Target: an effective hole mass of 0.44 mₑ within 0.02 mₑ. Candidates: 10 crystals that contain gallium. Calculations: PBE, VASP 6.6.1, one at a time. The band gap of each candidate is known from earlier calculations:

```
candidate	structure	band gap (eV)
Y3Ga2N5	R-3m	0.6
Al2Ga3Sb2As2P	Cm	0.3
GaAlP2	Pmc2_1	1.5
ScAlGaN3	C2/c	2.0
Sc2AlGa2N5	I4mm	0.4
Sc3AlGa2N6	C2/m	1.3
Ga2AsP	P3m1	0.7
Ga2In3P5	I-4m2	0.7
YAl4GaN6	C2	3.0
AlGa5N6	R3	2.1
```

Trend for crystals that contain gallium from earlier results: larger band gap, mostly larger effective hole mass. The candidates are chosen accordingly.

Run 1, YAl4GaN6: 0.56 mₑ. Above the target, so the choice moves to a smaller band gap. AlGa5N6 (2.1 eV) gives 0.45 mₑ. The result matches the target 0.44 mₑ, so this is the crystal looked for. The search stops after two runs.